### Adjusting pressure to reach a target lattice parameter c for Ga4Te3S3 (Immm)

At which pressure does the lattice parameter c of Ga4Te3S3 (Immm) reach 20.380 Å, within 0.030 Å? I answer this with r2SCAN calculations in VASP 6.6.1. Only the following settings can be used for a run: 0, 1, 2 and 4 GPa.

At 0 GPa, the first calculation yields 20.835 Å. The value so far is too high. Since pressure usually shortens the lattice parameters, I moved to 1 GPa, which gave 20.552 Å. A linear estimate from the last two runs puts the target near 1.6 GPa, so I run at 2 GPa, the closest setting available. It gives 20.382 Å. That is within the tolerance, so the search stops here.